**Search over thickness of a film with (110) faces for a chosen electron affinity of ThSiO4 (I4_1/amd)**

The task is to find the thickness of a film with (110) faces at which the electron affinity of ThSiO4 (I4_1/amd) reaches 2.29 eV, within 0.01 eV. Each run is an HSEsol calculation in the unnamed plane-wave code. A prior relaxation with r2SCAN provided the crystal structures for these calculations. Runs are available only at the following settings: 5, 7.6, 10.1 and 12.6 Å.

The initial run is made at 7.6 Å and gives 2.45 eV. The result lies above the target. To find the direction, a second run at 10.1 Å is needed, and it gives 2.34 eV. The result moved toward the target but fell short, so the next run is at 12.6 Å, further on. It gives 2.29 eV. The result matches the target 2.29 eV within the tolerance, so no further runs are needed.